Question: at which biaxial strain in the (0001) plane does the minimum direct gap of Si6PbC7 (R3m) reach 2.14 eV, within 0.01 eV? We answer it with calculations using GFN1-xTB in tblite 0.8.0. Before these calculations, the structures had been relaxed with PBEsol. The available settings are -1.5, -1, -0.5 and 0 %. There are no runs at any other setting.

We start at -0.5 %. That gives 2.24 eV. Too high, and one run alone gives no direction. At 0 % the result is 2.28 eV. A straight line through the last two runs reaches the target at about -1.75 %. The nearest available setting is -1.5 %, which gives 2.14 eV. Inside the tolerance. The search finishes after three runs.